For AlB3P4 (P-43m), the strain along [111] under uniaxial stress is sought at which the volume per atom equals 13.895 Å³ to within 0.007 Å³. The calculations employ PET-MAD-S 1.6 and were run in UPET. The runs are restricted to 0, +0.5, +1 and +1.5 %, and no other settings are available.

The initial run was made at 0 % and produced 13.757 Å³. Because stretching a crystal usually gives it more volume, a value that is too low indicates which side of the range to pursue. The run at +1 % was chosen on that basis and yields 13.847 Å³. A linear estimate from the last two results places the target at about +1.53 %. The run was made at +1.5 %, the closest setting available, and yielded 13.893 Å³. This value agrees with the target of 13.895 Å³ within the tolerance, and the search ends here.